Question: which of 12 crystals that contain caesium has a band gap of 1.89 eV, within 0.10 eV? The band gap is calculated with PBEsol+D3(BJ) in GPAW, one candidate at a time. Structures had been relaxed with PBE before these calculations.

For all candidates, the mean atomic mass is already available:

\begin{tabular}{lr}
\hline
candidate & mean atomic mass (u) \\
\hline
Cs6Cl4O (R-3c) & 87 \\
Cs2AgAuI3Cl3 (Fmm2) & 106 \\
CsRbAu2 (P4/mmm) & 153 \\
Cs6I4O (R-3c) & 120 \\
CsSnBr3 (cubic perovskite) & 98 \\
Cs2HF (R-3m) & 71 \\
CsPbCl2F (Cmmm) & 86 \\
CsNaAu2 (P4/mmm) & 137 \\
CsPbBr3 (cubic perovskite) & 116 \\
Cs2AgAuI3Cl3 (Amm2) & 106 \\
Cs2AsPH4O8 (Pm) & 31 \\
CsKAu2 (P4/mmm) & 141 \\
\hline
\end{tabular}

The choice uses a trend from earlier results for crystals that contain caesium: where the mean atomic mass is higher, the band gap is mostly smaller.

Starting with Cs2HF, the calculation gives 3.04 eV. Since the value is too high, the next candidate has a higher mean atomic mass: Cs2AgAuI3Cl3 (Fmm2), with 106 u. Result: 0.89 eV. Linear estimate from the last two results: mean atomic mass about 90 u. The nearest remaining candidate, Cs6Cl4O at 87 u, gives 1.96 eV. With this result the target 1.89 eV is met, and this crystal is the answer.